Goal: the strain along a shortest lattice vector under uniaxial stress at which MoTeSe (single layer) has a minimum direct gap of 1.165 eV, within 0.010 eV. Calculations with PBE in GPAW 26.7.0. Settings other than -3, -1.5, 0, +1.5 and +3 % cannot be run.

First run at 0 %: 1.272 eV. Too high, and the direction is not yet known, so a second run at +3 %: 1.162 eV. This lies within tolerance. No further runs are needed.